For Pt (fcc), the lattice parameter a depends on the pressure. Using PET-OMAD-S in UPET, we search for the pressure that gives 3.910 Å, within 0.003 Å. Consider only 0, 2.5, 5 and 10 GPa, since runs at any other setting are not possible here.

At 10 GPa, the calculation yields 3.870 Å. The current result is too low. It is known that pressure usually shortens the lattice parameters. The search therefore moves to 5 GPa, which gives 3.891 Å. A straight line through the last two runs reaches the target at about 0.5 GPa. The nearest available setting is 0 GPa, which gives 3.915 Å. Since the target falls between the values at 0 GPa and 5 GPa, we try 2.5 GPa, which lies in between, and obtain 3.902 Å. The settings 0 GPa and 2.5 GPa are neighbours, and the target 3.910 Å lies between their results, but neither result is within the tolerance. The closer of the two is 0 GPa, with 3.915 Å. Linear interpolation between the two results reaches the target at about 1.0 GPa.